Of 16 crystals that contain gallium, one is sought whose shear modulus is 36.4 GPa, within 1.0 GPa. Runs use PET-MAD-S 1.6 in UPET 0.3.1, one candidate after another.

Earlier calculations give the mean nearest-neighbour distance of each candidate, as listed below.

| candidate | structure | mean nearest-neighbour distance (Å) |
|---|---|---|
| Ga4InSb4As | R3m | 2.62 |
| Al2GaH9 | P-3m1 | 1.70 |
| AlGaIn4P6 | Cm | 2.47 |
| GaIn4P5 | Imm2 | 2.48 |
| Ga2CuSnN4 | P-6m2 | 1.98 |
| GaP | R-3m | 2.29 |
| AlGa2InSb4 | R3m | 2.68 |
| AlGa2InSb3P | P1 | 2.55 |
| Al2Ga2Bi2SbP | C2 | 2.53 |
| Ga5SbAsP3 | R3m | 2.40 |
| Ga2InAsN2 | Imm2 | 2.09 |
| GaIn3As2N2 | Pm | 2.23 |
| Ga5In3Sb8 | P3m1 | 2.70 |
| AlGa5As2P4 | P3m1 | 2.35 |
| Al5GaSb2As4 | Pmm2 | 2.50 |
| Ga2In2Sb3P | Fmm2 | 2.55 |

Earlier results suggest a rule for crystals that contain gallium. Those with a larger mean nearest-neighbour distance mostly show a lower shear modulus, and the next candidate is picked accordingly.

Ga5In3Sb8 is calculated first and gives 25.8 GPa. That is too low, so next comes a crystal with a smaller mean nearest-neighbour distance: AlGaIn4P6, at 2.47 Å. It gives 36.2 GPa. That settles it: AlGaIn4P6, with 36.2 GPa, meets the target.